Find, with MACE-MPA-0 in MACE 0.3.16, the share of C replaced by B that gives TiTa2NbC4 (Cmmm) a lattice parameter c of 3.1427 Å within 0.0010 Å. Runs can be made at 0, 6.25, 12.5 and 25 % only.

Start at 12.5 %, which gives 3.1574 Å. The value exceeds the target. A second run at 6.25 %, to find the direction, gives 3.1503 Å. Not far enough yet. Further on, at 0 %, the result is 3.1431 Å. This lies within the tolerance. Done after three runs.